For CoNiRuSi6 (Imm2), we look for the pressure that gives a volume per atom of 13.4 Å³ (within 0.1 Å³). Calculations with PBEsol in VASP will tell us. Keep in mind that we cannot pick any setting we like. Runs exist for 0, 3, 6 and 9 GPa and nothing else.

First try: 3 GPa. This gives 13.2 Å³.

So far the value is too low. Since pressure lowers the volume per atom, the search moves to 0 GPa. That run gives 13.4 Å³. The result lies within the tolerance. The search is over after two runs.